Out of 13 point defects in crystals that contain titanium, one with a defect formation energy of 1.10 eV is sought, within 0.20 eV. Each candidate is calculated in turn with PBE in the unnamed plane-wave code. Earlier calculations give the outward shift of the neighbours for each candidate, as listed below.

| candidate | crystal structure | defect | mean outward shift of neighbours (Å) |
|---|---|---|---|
| ZrHfTiN3 | Imm2 | Hf vacancy, cell of 29 atoms | 0.09 |
| TiZn3AgP4 | P-43m | P-on-Ti antisite, cell of 36 atoms | -0.12 |
| TiAlIr2 | P4/mmm | Ir vacancy, cell of 31 atoms | -0.05 |
| Hf2TiWC4 | C2/m | Ti-on-Hf antisite, cell of 32 atoms | -0.05 |
| La4Ti5Te3O24 | P1 | Ti vacancy (site 1 of 5), cell of 35 atoms | 0.23 |
| ZrTiSi2 | Pmn2_1 | Si vacancy (next to 2 Si, 3 Ti and 4 Zr), cell of 31 atoms | -0.02 |
| ZrTi2C3 | P-3m1 | C vacancy (next to 3 Ti and 3 Zr), cell of 23 atoms | 0.07 |
| HfTiO4 | Cm | O vacancy (next to 3 Ti), cell of 35 atoms | 0.19 |
| Ti5Nb | P6/mmm | Nb-on-Ti antisite (11-fold site), cell of 36 atoms | 0.02 |
| TiNb3C2N2 | P-6m2 | N vacancy, cell of 31 atoms | 0.03 |
| Zr2HfTiO8 | Pm | O vacancy (site 4 of 8), cell of 23 atoms | 0.03 |
| MgTi2GeO6 | R3 | O vacancy (3-fold site), cell of 39 atoms | 0.13 |
| Ti2NbAlC2 | P3m1 | Nb vacancy (3-fold site), cell of 47 atoms | 0.02 |

Among point defects in crystals that contain titanium, a larger outward shift of the neighbours mostly goes with a higher defect formation energy, according to earlier results. The search uses this as a guide.

For a start, the O vacancy in MgTi2GeO6 is taken. Its defect formation energy is 4.99 eV. Too high. The search moves to a smaller outward shift of the neighbours and takes the Nb-on-Ti antisite in Ti5Nb (0.02 Å). Its result is -0.11 eV. Since the value is too low, the C vacancy in ZrTi2C3 is chosen next for its larger outward shift of the neighbours, 0.07 Å. It gives 0.98 eV. That settles it: this is the crystal that was looked for.